Which of 13 sheets that contain bromine has an in-plane Young's modulus of 22.51 N/m, within 3.00 N/m? We calculated the in-plane Young's modulus one candidate at a time with PBEsol in VASP 6.6.1. From earlier calculations, the candidates have the following values of mean nearest-neighbour distance.

| candidate | mean nearest-neighbour distance (Å) |
|---|---|
| ZnSnBr6 | 2.6042 |
| BiBrO | 2.6017 |
| Pb2BrN | 2.4468 |
| LiSbBr4 | 2.7537 |
| CrGaS2Br2 | 2.4303 |
| Mg3BrCl5 | 2.5130 |
| ZnBr2 | 2.6008 |
| Zn2PBr | 2.3496 |
| Mg2BrCl3 | 2.4758 |
| SbBrO | 2.5294 |
| ZnGeBr6 | 2.5036 |
| SnIBr | 3.0403 |
| NbS2Br2 | 2.3780 |

The choice is guided by earlier results for sheets that contain bromine, in which a larger mean nearest-neighbour distance mostly came with a lower in-plane Young's modulus.

Starting with Mg2BrCl3, we obtain 31.09 N/m.

The value is above the target, and the next candidate therefore has a larger mean nearest-neighbour distance. For SbBrO, with 2.5294 Å, the result is 97.59 N/m.

Against the rule of thumb, SbBrO took the value further from the target, which shows that the mean nearest-neighbour distance alone does not decide the outcome. The search went on. Since the result is too high, we chose SnIBr, whose mean nearest-neighbour distance is larger at 3.0403 Å, and obtained 15.13 N/m.

This is too low, so we turned to a crystal with a smaller mean nearest-neighbour distance: LiSbBr4, whose mean nearest-neighbour distance is 2.7537 Å, gives 18.93 N/m.

Since the result is too low, we chose ZnSnBr6, whose mean nearest-neighbour distance is smaller at 2.6042 Å, and obtained 19.57 N/m.

This is within the tolerance, so the crystal sought has been found after five runs.